### Biaxial strain in the (10-10) plane required for a target density in LaYScAlO6 (R3)

At which biaxial strain in the (10-10) plane does the density of LaYScAlO6 (R3) come to 5.41 g/cm³, within 0.01 g/cm³? Calculations with PET-MAD-S 1.6 in UPET answer this. Runs are possible at 0, +0.8, +1.6 and +2.4 % and at no other setting.

The first run, at 0 %, gives 5.59 g/cm³. The value so far is too high. Since stretching a crystal usually lowers its density, the next run moves to +0.8 %, which gives 5.53 g/cm³. The straight line through the last two points crosses the target at about +2.40 %. Running at +2.4 %, the closest available setting, gives 5.41 g/cm³. The value falls within the tolerance of the target, which completes the search in three runs.